Films with (10-10) faces with a prescribed electron affinity

The target is an electron affinity of 4.0 eV, within 0.1 eV, among 8 films with (10-10) faces. Each candidate is calculated in turn with PBE0@PBE, using GPAW 26.7.0. Relaxed structures served as input, obtained beforehand with PBE.

Known values of the band gap from earlier calculations are collected for all candidates here.

| candidate | crystal structure | film | band gap (eV) |
|---|---|---|---|
| CdS(10-10) | wurtzite | 10.9 Å | 3.03 |
| Zn3Se2O(10-10) | – | 10 Å, O at the surface | 2.64 |
| Al2GaB3P3N3(10-10) | P31m | 9.6 Å | 3.05 |
| SiC(10-10) | P6_3mc | 5.4 Å, H-capped | 4.88 |
| Zn3TeSe2(10-10) | – | 10 Å, Te at the surface | 2.65 |
| GaN(10-10) | wurtzite | 8.4 Å | 3.32 |
| AlP(10-10) | wurtzite | 10.1 Å | 3.26 |
| AlN(10-10) | wurtzite | 5.4 Å | 4.45 |

In earlier results for films with (10-10) faces, crystals whose band gap is larger mostly had a smaller electron affinity. The search follows this rule within the family. Starting with AlN(10-10) gives 2.5 eV. The value is below the target. A candidate with a smaller band gap, Al2GaB3P3N3(10-10) at 3.05 eV, gives 2.9 eV. Since the result falls short of the target, Zn3Se2O(10-10) follows, its band gap being smaller at 2.64 eV. The result is 4.0 eV. With this result, the crystal sought has been found, and the search stops after three runs.